Biaxial strain in the (001) plane needed for a chosen density in Nb2MnSi6 (C222)

The aim here is to find the biaxial strain in the (001) plane at which Nb2MnSi6 (C222) has a density of 5.39 g/cm³, give or take 0.01 g/cm³. Each run uses PBE in VASP. The available settings are limited to 0, +1, +2 and +3 %.

First up is 0 %, giving 5.47 g/cm³.
So far the result is too high, and stretching a crystal usually lowers its density. That points to +2 %, and the run there gives 5.31 g/cm³.
A straight line through the last two runs reaches the target at about +1.0 %. The nearest available setting is +1 %, which gives 5.39 g/cm³.
This is close enough to 5.39 g/cm³, and the search ends.

Here are all the runs from above, in the order they were carried out.

```json
[
  {"strain (%)": 0, "density (g/cm³)": 5.47},
  {"strain (%)": 2, "density (g/cm³)": 5.31},
  {"strain (%)": 1, "density (g/cm³)": 5.39}
]
```